## Control of volume per atom in LaAg (CsCl type) by biaxial strain in the (001) plane

The task is to find the biaxial strain in the (001) plane at which LaAg (CsCl type) has a volume per atom of 27.26 Å³, to within 0.01 Å³. Calculations with PET-MAD-S 1.6, run in UPET, are used for this. Only the settings -1, 0, +1 and +2 % can be computed.

We begin at 0 %, which yields 27.35 Å³. Result so far: too high. Physical basis for the next step: stretching a crystal usually gives it more volume. Next setting: -1 %, giving 27.26 Å³. The result lies within the tolerance of the target value, and the search stops after two runs.